Adjusting biaxial strain in the (001) plane to reach a chosen strain normal to the plane for GaSb (zinc blende)

Runs with PBE in VASP 6.6.1 are used to pin down the biaxial strain in the (001) plane at which the strain normal to the plane of GaSb (zinc blende) equals -0.9 %, to within 0.2 %. Runs can only be done at -2, -1, +1 and +2 %. Nothing in between is available.

First run at -1 %: 0.9 %.

Current result too high. Physically, a crystal that is stretched in a plane usually gets thinner across it. That points towards +2 %, which returns -1.7 %.

The last two runs, joined by a straight line, point to roughly +1.1 %. Running at +1 %, the nearest available, gives -0.9 %.

That is near enough to -0.9 %. Search finished after three runs.